Which biaxial strain in the (001) plane puts the volume per atom of HfSn3S8 (P2/m) where I want it

I am searching for the biaxial strain in the (001) plane that brings the volume per atom of HfSn3S8 (P2/m) to 22.68 Å³, within 0.02 Å³. Each run is a PBE+D3(BJ) calculation in VASP 6.6.1. I can only run the calculations at -0.5, 0, +0.5 and +1 %.

At +0.5 % the result is 22.53 Å³.

So far the result is too low. I know that stretching a crystal usually gives it more volume, so the next setting to try was +1 %. It gave 22.67 Å³. That matches 22.68 Å³ within tolerance. Done.